Search over share of Nb replaced by Ta for a given volume per atom of SrNb3C6 (R3m)

For SrNb3C6 (R3m), we look for the share of Nb replaced by Ta at which the volume per atom equals 12.618 Å³ within a tolerance of 0.010 Å³. The answer is found by running PET-MAD-S 1.6 calculations in UPET 0.3.1 at several settings. The settings available for runs are 0, 33.3, 66.7 and 100 %, and each run uses exactly one of them.

The initial run is made at 33.3 % and gives 12.550 Å³. Being too low, this first value calls for a second run to find the direction. At 66.7 % the result is 12.454 Å³. Drawing a straight line through the two most recent results puts the target at about 10 %. The closest setting that can be used is 0 %, which gives 12.621 Å³. The result falls within the tolerance around the target 12.618 Å³, which ended the search after three runs.